**Biaxial strain in the (0001) plane as a means of adjusting the minimum direct gap of AlBN2 (P3m1)**

The question was at which biaxial strain in the (0001) plane the minimum direct gap of AlBN2 (P3m1) comes to 6.804 eV, within 0.020 eV. We answered it with GLLB-SC calculations in GPAW. The calculations used structures that had previously been relaxed with PBEsol. The calculations are limited to -3, -2, -1 and 0 %.

The initial run at -2 % resulted in 6.683 eV. Since one run alone gives no direction and the value was too low, a second run followed at 0 %. It yielded 6.845 eV. The runs at -2 % and 0 % enclose the target. The next run, at -1 %, gave 6.795 eV. This lies within the tolerance of the target value. No further runs are needed.

The following table summarizes every run in the sequence in which it was carried out.

| strain (%) | minimum direct gap (eV) |
|---|---|
| -2 | 6.683 |
| 0 | 6.845 |
| -1 | 6.795 |